This search addresses the pressure at which Zr4HfO10 (Immm) attains a lattice parameter a of 3.582 Å (tolerance 0.002 Å), using the unnamed plane-wave code at the r2SCAN level. The accessible settings were limited to 0, 3, 6 and 12 GPa, and no intermediate values were considered.

The search is started at 0 GPa, where 3.594 Å is obtained.

The current value was too high. Given that pressure usually shortens the lattice parameters, a run at 3 GPa was carried out, and 3.581 Å was found.

This result is within the tolerance, so the search was concluded.